Aim: among 15 crystals that contain aluminium, find one with a band gap of 1.12 eV, within 0.05 eV. Candidates are calculated one by one with PBEsol+D3 in SIESTA 5.4.2. The table lists the mean nearest-neighbour distance for each candidate, taken from earlier calculations.

| candidate | structure | mean nearest-neighbour distance (Å) |
|---|---|---|
| AlGa3In2N6 | P31m | 1.9497 |
| AlInAs2 | P-4m2 | 2.5105 |
| HgAl2Se4 | I-4 | 2.4483 |
| GaAlAs2 | Pmc2_1 | 2.4505 |
| Al5InN6 | P31m | 1.9063 |
| AlIn2N3 | P3m1 | 2.0209 |
| Al2In4SbAs3P2 | P1 | 2.4868 |
| AlAgSe2 | R-3m | 2.4795 |
| AlInAsP | R3m | 2.4274 |
| Al2InAs3 | P3m1 | 2.4822 |
| AlAgO2 | I-42d | 1.9182 |
| AlAgO2 | R-3m | 1.9599 |
| AlGaIn2As4 | Pm | 2.4955 |
| AlP | zinc blende | 2.3687 |
| InAlN2 | P-4m2 | 1.9739 |

Earlier results suggest a rule for crystals that contain aluminium. Those with a larger mean nearest-neighbour distance mostly show a smaller band gap, and the next candidate is picked accordingly.

For AlInAsP, the first candidate, the band gap is 1.37 eV.

Above the target, so the search moves to a larger mean nearest-neighbour distance. AlInAs2, with 2.5105 Å, gives 0.80 eV.

A straight line through the two latest results meets the target at a mean nearest-neighbour distance of about 2.4638 Å. GaAlAs2 (2.4505 Å) is the nearest still untried, and it gives 1.10 eV.

This is the crystal that was looked for, so the search ends here.